We ask which of 13 crystals that contain caesium has a minimum direct gap of 5.97 eV, within 0.10 eV, and calculate the minimum direct gap one candidate at a time with LDA (VWN) in FLEUR. The crystal structures stem from an earlier r2SCAN relaxation. The known mean atomic mass of all candidates appears in the table below.

| candidate | structure | mean atomic mass (u) |
|---|---|---|
| Cs3SbBr6 | Fm-3m | 99.99 |
| CsGeI3 | cubic perovskite | 117.25 |
| Cs2AgSbCl6 | Fm-3m | 70.81 |
| CsPbI3 | cubic perovskite | 144.16 |
| CsScTl2F6 | I4/m | 70.06 |
| CsGeBr3 | cubic perovskite | 89.05 |
| CsSnBr3 | cubic perovskite | 98.27 |
| CsRb2ScF6 | I4/m | 46.28 |
| CsHgF3 | cubic perovskite | 78.10 |
| Cs2InAgCl6 | Fm-3m | 70.12 |
| CsCdP | P4/nmm | 92.10 |
| CsPbF3 | cubic perovskite | 79.42 |
| CsSnI3 | cubic perovskite | 126.46 |

The choice follows a trend in earlier results for crystals that contain caesium: a higher mean atomic mass usually comes with a smaller minimum direct gap. For Cs3SbBr6, the first candidate, we obtain a minimum direct gap of 2.73 eV. Since the value lies below the target, we choose a lower mean atomic mass and calculate CsRb2ScF6 (46.28 u), which gives 6.00 eV. With this result the search finds its crystal and stops after two runs.